Aim of these runs: find the strain along [001] under uniaxial stress at which the uniaxial stress of PtIrWMo (Pmm2) comes to 5.6 GPa within 1.0 GPa. Method: SCAN, program: VASP. I can only run the calculations at -2, -1, +1 and +2 %.

Run 1, at -1 %, gives -5.8 GPa.

The last result is too low, and more stretching needs more tensile stress. I therefore chose +1 % as the next setting. Result: 5.3 GPa. Close enough to 5.6 GPa. I stop the search after two runs.